## Adjustment of share of Hg replaced by Mg to obtain a given mean nearest-neighbour distance in Hg2GeSe4 (I-4)

The search described here concerns the share of Hg replaced by Mg at which the mean nearest-neighbour distance of Hg2GeSe4 (I-4) attains 2.516 Å, allowing a deviation of 0.002 Å. It relies on calculations with optB88-vdW, run in SIESTA 5.4.2. Calculations can be performed only at the following settings: 0, 25, 50, 75 and 100 %.

The starting point is 25 %, which gives 2.526 Å. As the value is too high and the direction of change is not yet known, a second run at 0 % is performed, with a result of 2.539 Å. According to a linear estimate from the last two runs, the target lies at about 44 %. The calculation is carried out at 50 %, the nearest available setting, and produces 2.516 Å. The result is therefore close enough to the target of 2.516 Å, and the search ends after three runs.